Selecting from crystals that contain rubidium on the basis of minimum direct gap

Using CP2K at the PBEsol level, we calculate the minimum direct gap of 12 crystals that contain rubidium one at a time until a value of 0.43 eV, within 0.10 eV, is found. The crystal structures had previously been relaxed with r2SCAN. For each candidate, the mean atomic mass is available in advance and is shown below.

```json
[
  {"candidate": "Rb3BrO (Pm-3m)", "mean atomic mass (u)": 70.46},
  {"candidate": "Rb2Pd3Se4 (Fddd)", "mean atomic mass (u)": 89.56},
  {"candidate": "Rb2AgBiBr6 (Fm-3m)", "mean atomic mass (u)": 96.72},
  {"candidate": "Rb3W2Cl9 (P6_3/mmc)", "mean atomic mass (u)": 67.37},
  {"candidate": "RbAsF6 (R-3)", "mean atomic mass (u)": 34.30},
  {"candidate": "RbSrCO3F (P-6m2)", "mean atomic mass (u)": 36.01},
  {"candidate": "Rb2InAgCl6 (Fm-3m)", "mean atomic mass (u)": 60.63},
  {"candidate": "Rb2AgSbCl6 (Fm-3m)", "mean atomic mass (u)": 61.33},
  {"candidate": "Rb2PdF6 (Fm-3m)", "mean atomic mass (u)": 43.48},
  {"candidate": "RbKNb2O6 (R3m)", "mean atomic mass (u)": 40.64},
  {"candidate": "Rb2PdCl6 (Fm-3m)", "mean atomic mass (u)": 54.45},
  {"candidate": "Rb2PdBr6 (Fm-3m)", "mean atomic mass (u)": 84.09}
]
```

The choice of candidates is guided by the observation, from earlier results for crystals that contain rubidium, that a higher mean atomic mass tends to coincide with a smaller minimum direct gap. The search starts with Rb2PdF6, yielding 2.24 eV. The result is above the target, so Rb3W2Cl9, with a higher mean atomic mass of 67.37 u, is calculated next and gives 1.24 eV. The last two results, joined by a straight line, point to a mean atomic mass of about 86.72 u. Among the candidates left, Rb2PdBr6 is nearest, with 84.09 u, and gives 0.42 eV. This crystal thus satisfies the target, and the search ends after three runs in total.